**Target volume per atom: a search over crystals of three elements**

Among 13 crystals of three elements, which reaches a volume per atom of 30.388 Å³ to within 0.800 Å³? Calculations with SIESTA at the vdW-DF-cx level, one crystal at a time, decide it. Each candidate with its known mean atomic mass:

\begin{tabular}{lrr}
\hline
candidate & structure & mean atomic mass (u) \\
\hline
Ba3SeO2 & I4/mmm & 87.16 \\
HgPbTe2 & R-3m & 165.75 \\
HgPdS2 & P3m1 & 92.78 \\
Mo2SeS3 & P3m1 & 61.18 \\
SiGePb2 & C2/m & 128.78 \\
GeSiC2 & C2/m & 31.18 \\
HfSiC2 & P3m1 & 57.65 \\
ZnCdP4 & F222 & 50.28 \\
SrIn2Se4 & Cccm & 90.45 \\
Al5InN6 & C2/m & 27.81 \\
ZrTiO4 & P-4m2 & 33.85 \\
HfSeS & P2/m & 96.51 \\
SrVAs2 & P2\_1/c & 72.10 \\
\hline
\end{tabular}

The choice is guided by earlier results for crystals of three elements: where the mean atomic mass is higher, the volume per atom is mostly larger.

For HgPdS2, the first candidate, the result is 19.317 Å³. Too low. Next is HgPbTe2, with the higher mean atomic mass of 165.75 u, giving 30.778 Å³. This lies close enough to the target of 30.388 Å³, which makes this crystal the answer.